### Matching the strain normal to the plane of VC (rock salt) to a target value through the biaxial strain in the (001) plane

At which biaxial strain in the (001) plane does the strain normal to the plane of VC (rock salt) come to 0.7 %, within 0.1 %? This is determined with PBEsol in VASP. No settings other than -1.6, -0.8, +0.8 and +1.6 % were considered in the runs.

At +1.6 %, the first run yields -0.6 %. The result is too low, and a crystal that is stretched in a plane usually gets thinner across it. The next setting is therefore +0.8 %, for which -0.3 % is obtained. A linear estimate from the last two runs places the target at about -1.87 %, so the nearest available setting, -1.6 %, is used. It gives 0.7 %. This result lies within the tolerance, so no further runs are made.